For TiNiSn (half-Heusler), the biaxial strain in the (001) plane is varied until the minimum direct gap equals 0.98 eV within 0.01 eV. Each run uses rev-vdW-DF2 in CP2K. For this search, runs are limited to 0, +0.75, +1.5 and +2.25 %.

At 0 %, the first calculation yields 1.15 eV. The first run used the outermost setting and gave a value that is too high. Only settings on one side remain, so the next run uses +1.5 %. It gives 1.04 eV. Fitting a straight line to the last two results puts the target near +2.32 %. The run is made at +2.25 %, the nearest available setting, and gives 0.98 eV. This meets the target of 0.98 eV within the tolerance, and the search is complete after three runs.